# Identifying a candidate with the required ionisation energy among films with (101) faces

The aim is to find which of 10 films with (101) faces has an ionisation energy of 4.867 eV, to within 0.100 eV. The ionisation energy is calculated for one candidate at a time with HSE06 in VASP. Prior to these calculations, all structures had been relaxed using PBEsol. The candidates and their band gap, as obtained in earlier calculations, are tabulated below.

```
candidate        crystal structure                     film  band gap (eV)
InTe(101)                   I4/mcm                    5.4 Å          1.036
LiMgN(101)                       –  12 Å, Li at the surface          2.119
TeO2(101)                 P4_12_12                    8.1 Å          3.436
Ge3Se2O4(101)                    –   7 Å, Se at the surface          1.442
SnF2(101)                 P4_12_12                    8.6 Å          4.388
KInTe2(101)                 I4/mcm                   11.1 Å          1.973
Ge3S2O4(101)                     –    7 Å, S at the surface          2.070
Li3Mg4AgN4(101)                  –  12 Å, Ag at the surface          0.997
KLi3Mg4N4(101)                   –   12 Å, K at the surface          0.430
GeO2(101)                        –    7 Å, O at the surface          4.109
```

In earlier work on films with (101) faces, those with a larger band gap were mostly found to have a higher ionisation energy. Candidates are picked with this in mind.

Li3Mg4AgN4(101) is taken first, and its ionisation energy is 3.665 eV. The result lies below the target. The next choice, Ge3S2O4(101), has a larger band gap of 2.070 eV and gives 6.895 eV. Linear estimate from the last two results: band gap about 1.396 eV. Closest remaining candidate: Ge3Se2O4(101), at 1.442 eV. Result: 5.793 eV. A straight line through the two most recent results gives an estimated band gap of 0.914 eV for the target. InTe(101), whose band gap of 1.036 eV is the nearest available, gives 4.926 eV. With this the search is complete after four runs: this is the crystal required.